**Screening crystals that contain strontium for a target elastic constant C12**

Among 13 crystals that contain strontium, one with an elastic constant C12 within 3.00 GPa of 62.92 GPa is sought. Calculations are performed with PBE in VASP for a single candidate at a time.

Values of the mean nearest-neighbour distance from earlier calculations are listed below for all candidates.

| candidate | mean nearest-neighbour distance (Å) |
|---|---|
| SrLi2MgP2O8 (P-3) | 1.74 |
| KSrI3 (P4/mbm) | 3.37 |
| SrAlCdSi2 (P3m1) | 2.73 |
| SrAs2O6 (P-31m) | 1.95 |
| CsSrI3 (cubic perovskite) | 3.51 |
| SrMg2Bi2 (P-3m1) | 3.06 |
| Sr2Ta2O7 (Fd-3m) | 2.10 |
| SrO (rock salt) | 2.60 |
| SrMg (CsCl type) | 3.63 |
| SrTi2PbO6 (P4mm) | 2.03 |
| SrCa2F6 (I4/mmm) | 2.42 |
| Sr2PtSO6 (I4/m) | 1.94 |
| SrTe2 (Pa-3) | 2.98 |

Among crystals that contain strontium, a larger mean nearest-neighbour distance has in earlier results mostly gone with a lower elastic constant C12, and the selection is guided accordingly. For SrTe2, the first candidate, the elastic constant C12 comes out as 18.74 GPa. This is too low, so a crystal with a smaller mean nearest-neighbour distance is taken next. The choice is SrTi2PbO6, with a mean nearest-neighbour distance of 2.03 Å, and it gives 71.34 GPa. Drawing a straight line through the two most recent results, one expects the target at a mean nearest-neighbour distance of roughly 2.18 Å. Among those left, Sr2Ta2O7 (2.10 Å) is nearest, and its result is 100.64 GPa. The result for Sr2Ta2O7 moved away from the target, contrary to the rule of thumb. The mean nearest-neighbour distance is evidently not the only factor, and the search continues. Since the result is too high, the search moves to a larger mean nearest-neighbour distance. The candidate SrAlCdSi2, whose mean nearest-neighbour distance is 2.73 Å, gives 39.37 GPa. A straight line through the last two results puts the target at a mean nearest-neighbour distance of about 2.49 Å. Of the remaining candidates, SrCa2F6 comes closest, at 2.42 Å, and gives 61.23 GPa. The search among the crystals is therefore complete, with this crystal meeting the target of 62.92 GPa.